## Finding the pressure that gives LiTa2AgO6 (Cmmm) the right lattice parameter b

This search looks for the pressure that brings the lattice parameter b of LiTa2AgO6 (Cmmm) to 7.5932 Å, to within 0.0090 Å, using PET-OMat-S+D3(BJ) in UPET. Runs are available at 0, 3, 6 and 12 GPa and at no other settings.

A first calculation at 0 GPa yields 7.7738 Å. It is known that pressure usually shortens the lattice parameters. Since the value found so far is too high, the search shifts accordingly to 3 GPa, where the result is 7.7216 Å. On a linear estimate, the target lies at about 10.4 GPa. The nearest setting that can be used is 12 GPa, and it gives 7.5891 Å. This is within the tolerance of the target value, so no further runs are needed.